Target lattice parameter b of SiSn3O8 (P2/m): scan over pressure

This search looked for the pressure at which SiSn3O8 (P2/m) had a lattice parameter b of 3.0857 Å, within 0.0030 Å. All runs used PBEsol in VASP. Only the settings 0, 5, 10 and 20 GPa were accessible to the calculations.

The first run, at 0 GPa, gave 3.0992 Å.

So far the value had been too high. It is established that pressure usually shortens the lattice parameters, so 5 GPa was chosen for the next run, and it gave 3.0837 Å. This met the requirement, and no further runs were made.